Task: among 11 crystals of space group I-4, find one with a band gap of 3.4 eV ± 0.2 eV. Candidates are calculated one by one with HSEsol in the unnamed plane-wave code. Geometries: relaxed earlier with PBE.

Candidates and their mean atomic masses, known in advance:

```
candidate,mean atomic mass (u)
ScPO4,23.3
AlGaIn2N4,47.8
Cu2HgSnS4,71.8
Ga2CdSe4,81.1
GaInCdSe4,87.5
ZrTiSi2O8,26.9
ZrHfSi2O8,37.8
BaSrRuPbO6,62.9
ScGaIn2N4,50.0
KIn2AgSe4,86.6
Ag2ReTcO8,52.2
```

In earlier results for crystals of space group I-4, the band gap is mostly smaller where the mean atomic mass is higher. This was taken as a guide for the search among crystals of space group I-4. The search begins with Cu2HgSnS4, which gives 0.5 eV. Below target, hence a candidate with a lower mean atomic mass: ZrHfSi2O8 (mean atomic mass 37.8 u) gives 6.0 eV. A straight line through the last two results puts the target at a mean atomic mass of about 53.9 u. Of those left, Ag2ReTcO8 comes nearest (52.2 u) and gives 3.4 eV. The crystal sought is therefore this one. No further candidates were examined.